### Pressure as a control parameter for the density of WMoO6 (P4/mmm)

This section describes a search for the pressure that brings the density of WMoO6 (P4/mmm) to 5.47 g/cm³, with a tolerance of 0.01 g/cm³. All runs use MACE-MPA-0 in MACE 0.3.16. Only the settings 0, 2.5, 5 and 7.5 GPa are available for runs.

A first calculation at 7.5 GPa yields 5.64 g/cm³.

The value obtained so far is too high. Since pressure raises the density, the next run is made with 5 GPa, which gives 5.57 g/cm³.

A straight line through the last two runs reaches the target at about 1.4 GPa. The nearest available setting, 2.5 GPa, is used next and gives 5.51 g/cm³.

From a linear estimate based on the last two results, the target is expected near 0.8 GPa. The closest setting that can be used is 0 GPa, where 5.44 g/cm³ is obtained.

A setting within the tolerance is not found. The results for the adjacent settings 0 GPa and 2.5 GPa lie on either side of the target of 5.47 g/cm³, each outside the tolerance. Of the two, 0 GPa is closer, at 5.44 g/cm³. The target is estimated to be reached at about 1.1 GPa by a straight line between them.